# Finding a crystal with a chosen band gap among crystals of space group P6_3mc

Which of 11 crystals of space group P6_3mc has a band gap of 1.8 eV, within 0.1 eV? To find out, I calculated the band gap with PBEsol in PySCF for one candidate after another. I took the crystal structures as relaxed with r2SCAN and did not relax them again. The mean atomic mass of each candidate was already known. I list it below.

```
candidate  mean atomic mass (u)
Si2PbC3                    49.9
YAuSn                     134.9
Si2SnC3                    35.2
SiC                        20.0
Cd2SeS                     84.0
H4NF                        6.2
Cd3TeSe2                  103.8
GeSn3C2                    75.5
GeC                        42.3
Si2GeC3                    27.5
YAuGe                     119.5
```

The choice of candidates follows earlier results for crystals of space group P6_3mc: there, those whose mean atomic mass is higher mostly have a band gap that is smaller.

1. The search began with Si2PbC3, which gave a band gap of 0.5 eV.
2. That is too low, so I moved to a crystal with a lower mean atomic mass: Si2GeC3, at 27.5 u. It gave 1.8 eV.

Since this result is within the tolerance, I stopped here. This is the crystal the search was for.